InCuO2 (P3m1): adjusting biaxial strain in the (0001) plane to reach a set mean nearest-neighbour distance

Runs with MACE-MPA-0 in MACE 0.3.16 search for the biaxial strain in the (0001) plane that brings the mean nearest-neighbour distance of InCuO2 (P3m1) to 2.062 Å, within 0.001 Å. The available settings are -2.25, -1.5, -0.75 and 0 %, and nothing in between can be run.

A first calculation at 0 % returns 2.078 Å. So far the result is too high, and stretching a crystal usually moves its atoms apart. That points to −1.5 %, which gives 2.062 Å. Here the search ends, since the result is within the tolerance.